To find where the minimum direct gap of Mg2SeS (P-4m2) comes to 2.58 eV, within 0.01 eV, we vary the strain along [100] under uniaxial stress and calculate each setting with PBEsol in VASP. Each candidate setting must come from this list: -3, -2, -1 and 0 %.

The search opens at 0 % with a result of 2.71 eV. No setting lies past the first one, and that first run gives a value that is too high. The search therefore turns to the remaining side and tries -2 %, which produces 2.63 eV. A linear estimate from the last two results points to about -3.2 %. We run the closest setting, -3 %, and get 2.58 eV. The value falls inside the tolerance around the target, which ends the search after three runs.

The table below lists every run described above, in the order we carried them out.

| strain (%) | minimum direct gap (eV) |
|---|---|
| 0 | 2.71 |
| -2 | 2.63 |
| -3 | 2.58 |